To find a crystal among 16 crystals of space group Pnma with a transverse speed of sound of 1.939 km/s to within 0.100 km/s, sequential PET-OMAD-S calculations were carried out in UPET 0.3.1.

Values of the mean nearest-neighbour distance from earlier calculations were available for all candidates and are given below.

| candidate | mean nearest-neighbour distance (Å) |
|---|---|
| LaGe | 2.89 |
| PdGe | 2.49 |
| GaIr | 2.54 |
| Mg2Ge | 2.71 |
| PbCl2 | 2.85 |
| NiB | 1.94 |
| Sr2Si | 3.17 |
| TiB | 2.07 |
| IrGe | 2.48 |
| PbBr2 | 2.98 |
| ZrSi | 2.59 |
| TiPtSi | 2.46 |
| PtSi | 2.42 |
| TaPtSi | 2.46 |
| LaSi | 2.80 |
| TiNiSi | 2.38 |

For crystals of space group Pnma, earlier results indicated that the transverse speed of sound was mostly lower when the mean nearest-neighbour distance was larger. The choice of candidates followed this trend. For PbBr2, calculated first, the transverse speed of sound came out as 0.946 km/s. Since the value fell short of the target, the next candidate was chosen with a smaller mean nearest-neighbour distance. The calculation for Mg2Ge (2.71 Å) yielded 2.522 km/s. Drawing a straight line through the last two results gave an estimated mean nearest-neighbour distance of about 2.81 Å. The closest remaining candidate was LaSi, with 2.80 Å, which gave 2.385 km/s. This result was too high, so a crystal with a larger mean nearest-neighbour distance was taken next: LaGe, with 2.89 Å, gave 1.988 km/s. This crystal was therefore identified as the one sought, and the search ended after four runs.